Finding the pressure that gives Cs2GePbI6 (P4/mmm) a chosen band gap

The question here is at which pressure the band gap of Cs2GePbI6 (P4/mmm) comes to 0.6 eV, to within 0.1 eV. Calculations with PBE in GPAW are used to find it. We are restricted here to a fixed set of settings, namely 0, 1.5, 3 and 6 GPa.

Our starting point is 6 GPa. There the result is 0.0 eV. Since the first run sat at an extreme setting and gave too low a value, only one direction is left to search. The next run used 3 GPa. It gave 0.3 eV. A straight line through the last two runs reaches the target at about 0.0 GPa. The nearest setting available is 0 GPa, which gives 0.8 eV. By a linear estimate through the last two runs, the target lies near 1.2 GPa. The run at 1.5 GPa, the nearest available setting, gives 0.6 eV. This is within the tolerance, so the search ends here.

For reference, here are all of these runs again, in the order in which they were made.

| pressure (GPa) | band gap (eV) |
|---|---|
| 6 | 0.0 |
| 3 | 0.3 |
| 0 | 0.8 |
| 1.5 | 0.6 |